Problem: which of 10 films that contain silicon has a work function of 3.908 eV, to within 0.030 eV? We calculate the work function with PBEsol in VASP 6.6.1, one candidate at a time.

Before starting, it helps to collect what earlier calculations tell us about the mean nearest-neighbour distance of each candidate:

| candidate | crystal structure | film | mean nearest-neighbour distance (Å) |
|---|---|---|---|
| NiPdSi2(110) | P4mm | 9.1 Å | 2.35 |
| CePt2Si2(100) | P4/nmm | 8.4 Å | 2.52 |
| PdPtSi2(100) | Pmn2_1 | 10.6 Å | 2.39 |
| NiSi(001) | P2_13 | 8.9 Å | 2.31 |
| ZrPtSi2(100) | Pmn2_1 | 6.1 Å | 2.54 |
| NiPd2IrSi2(11-20) | P3m1 | 4.0 Å | 2.32 |
| Pd4SiGe(100) | C2/m | 6.6 Å | 2.41 |
| TiNbSi2(100) | – | 7 Å, Nb at the surface | 2.61 |
| Ru2Si(001) | Pnma | 11.1 Å | 2.42 |
| CoMoSi(110) | half-Heusler | 9.7 Å | 2.31 |

Among films that contain silicon, a larger mean nearest-neighbour distance has so far mostly gone with a smaller work function. This guides the choice of the next candidate. We start with NiPd2IrSi2(11-20) and obtain 4.875 eV. The value exceeds the target. Next is TiNbSi2(100), with a larger mean nearest-neighbour distance, namely 2.61 Å. The calculation gives 3.899 eV. The search ends here, since this is the crystal we wanted.